For ZnS (wurtzite), the biaxial strain in the (0001) plane is varied until the lattice thermal conductivity at 300 K is within 0.30 W/(m K) of 43.79 W/(m K). All runs use PBEsol in GPAW 26.7.0. Runs exist for -0.75, 0, +0.75 and +1.5 % only. Other settings are not covered.

A first calculation at 0 % gives 42.08 W/(m K).

Too low. To find the direction, the next run is made at -0.75 %, giving 43.67 W/(m K).

With 43.67 W/(m K) at -0.75 %, the target of 43.79 W/(m K) is met after two runs.